## Tuning the ionisation energy of Bi2TeSe2 (single layer) by varying the biaxial strain in its plane

At which biaxial strain in its plane does the ionisation energy of Bi2TeSe2 (single layer) come to 6.16 eV, within 0.01 eV? This is found out here by a series of calculations with LDA, carried out in VASP 6.6.1. The choice of settings is limited, since a run can be set up only at -1.6, -0.8, 0, +0.8 and +1.6 %.

The search is started at 0 %, where 6.09 eV is obtained. This value is too low. From a single run it cannot be told in which direction to go, so a second run is made at +0.8 %. It gives 6.12 eV. The next setting is found with a straight line through the last two runs, which meets the target at about +1.87 %. At +1.6 %, the nearest setting available, a value of 6.16 eV is obtained. The difference from the target, 6.16 eV, is now within the tolerance, so the search can be ended.